The lattice parameter a of PbO2 (Pa-3) as the share of Pb replaced by Ge is varied

We want to know the share of Pb replaced by Ge for which the lattice parameter a of PbO2 (Pa-3) comes to 5.3439 Å within 0.0080 Å. Calculations with r2SCAN+rVV10+SOC, carried out in the unnamed code, will tell us. Keep in mind that runs are available only at 0, 6.25, 12.5 and 25 %, so the answer has to be one of these values.

As a starting point we take 6.25 %, and the result is 5.2995 Å.

This is too low, and from a single run we cannot tell which way to go, so we make a second run at 25 %. It gives 5.1796 Å.

That moved us away from the target, so the next run is on the other side, at 0 %. It gives 5.3442 Å.

This result is within the tolerance, which completes the search.